**Reaching a chosen formation energy in ZrCdAu6Se6 (R3) by adjusting share of Se replaced by S**

We want to find the share of Se replaced by S at which ZrCdAu6Se6 (R3) attains a formation energy of -0.288 eV/atom, to within 0.002 eV/atom. This is done with a series of calculations using PBEsol in Quantum ESPRESSO 7.5. In answering it, we can draw only on calculations at 0, 33.3, 50, 83.3 and 100 %, the settings at which runs are possible.

Starting at 0 %, we obtain -0.240 eV/atom. An extreme setting was used for the first run, and the value it produced is too high. This leaves settings on one side only, and the natural next step is 33.3 %. That run gives -0.249 eV/atom. That step was in the right direction but too small, and a run further along at 50 % yields -0.251 eV/atom. The last step went the right way but not far enough, so the next run is at 83.3 %, further on. It gives -0.276 eV/atom. If the last two results are joined by a straight line, the target falls at about 99 %. The closest setting on offer is 100 %, which gives -0.288 eV/atom. With this result inside the tolerance, the search stops, having taken five runs in total.